**Among crystals that contain bismuth, one crystal with the wanted band gap**

Which of 10 crystals that contain bismuth has a band gap of 1.730 eV, within 0.080 eV? The band gap is calculated with r2SCAN in VASP 6.6.1, one candidate at a time. Earlier calculations give the formation energy of each candidate, listed below.

```
candidate,formation energy (eV/atom)
TaBiO4 (I4_1/amd),-2.2722
Ba2BiAsO6 (Fm-3m),-2.1741
TaPb2BiO6 (Pmm2),-1.8626
AuBi3 (Cu3Au type),0.2704
Bi5Sb3S12 (Pm),-0.3808
AlGaInBiSb4 (Ama2),-0.0457
Na2SnBi5 (I4/mmm),-0.0947
Ga4BiSbAsP (Cm),-0.2196
CuBiO2 (Pma2),-0.7710
KHfTiBiO6 (F-43m),-2.7081
```

Previous calculations on crystals that contain bismuth show a tendency for the band gap to be smaller when the formation energy is higher, and this informs the selection.

The search begins with TaBiO4. Its band gap is calculated as 3.337 eV. This is too high, so a crystal with a higher formation energy is taken next: CuBiO2, whose formation energy is −0.7710 eV/atom. It gives 1.121 eV. The result falls short of the target, so the search turns to a lower formation energy. With TaPb2BiO6, whose formation energy is −1.8626 eV/atom, the value is 1.715 eV. This crystal fulfils the requirement. No further candidates are examined.